## Finding the pressure that gives Nb (bcc) a set linear thermal expansion coefficient at 300 K

Target: a linear thermal expansion coefficient at 300 K of 7.12 ×10⁻⁶/K for Nb (bcc), within 0.06 ×10⁻⁶/K. Calculations with PBE in VASP 6.6.1 search over pressure. Runs can be made at 0, 1.5, 3 and 6 GPa and at no other settings.

Starting at 6 GPa gives 6.59 ×10⁻⁶/K. The first run sat at the edge of the settings and fell short. Only one side is left to try. 3 GPa comes next and yields 7.10 ×10⁻⁶/K. The result lies within tolerance, and the search is complete after two runs.